### Density of Ba6NaLiN2 (P-6m2) versus share of Ba replaced by Ca: search for a target value

We search for the share of Ba replaced by Ca that brings the density of Ba6NaLiN2 (P-6m2) to 2.48 g/cm³, within 0.09 g/cm³, using PBEsol calculations in VASP 6.6.1. Only the settings 0, 16.7, 66.7, 83.3 and 100 % are accessible to the calculations.

We start at 0 % and obtain 3.62 g/cm³. With the value of the first run too high at the extreme setting, the search can proceed in one direction only. It continues with 66.7 %, giving 2.52 g/cm³. This satisfies the target within tolerance, and the search ends.